Runs at different values of the biaxial strain in the (0001) plane were performed with PBEsol in Quantum ESPRESSO 7.5 in order to bring the longitudinal speed of sound of BaAlGeH (P3m1) to 4.821 km/s, within 0.020 km/s. Runs can be carried out at -2, -1, 0, +1 and +2 % and at no other settings.

A first run at 0 % gives 4.676 km/s. The result falls short of the target. The direction of change cannot be inferred from one run alone, so a second run is made at +2 %. It gives 4.506 km/s. A linear estimate from the last two runs places the target at about -1.7 %. The calculation is therefore performed at -2 %, the closest available setting, and yields 4.809 km/s. This is within the tolerance of the target, 4.821 km/s, and the search was ended after three runs.